Here we search for the biaxial strain in the (0001) plane that gives K2NaCl3 (P-3m1) an in-plane stress of 0.188 GPa, with a tolerance of 0.050 GPa, by running PBE calculations in GPAW 26.7.0. Runs are available at -1.5, -0.75, +0.75 and +1.5 % and at no other settings.

A first calculation at -0.75 % yields -0.240 GPa. It helps to recall that more stretching needs more tensile stress. With the value too low, this points us toward +0.75 %, which gives 0.210 GPa. This lies within the tolerance, so we are done. Interpolated between the runs, the setting for exactly 0.188 GPa is about +0.677 %.